The question for Si2GeC (Pmn2_1) is which biaxial strain in the (001) plane puts its density at 3.872 g/cm³, allowing 0.005 g/cm³ either way. We find out with TPSS calculations in VASP. Calculations were possible only at -0.75, 0, +0.75 and +1.5 %.

The search begins at 0 %, with a result of 3.911 g/cm³. The value so far is too high. Since stretching a crystal usually lowers its density, the next setting should lie on the side that corrects this, so we try +0.75 %, which gives 3.874 g/cm³. The result is within the tolerance, so the search is complete after two runs in total.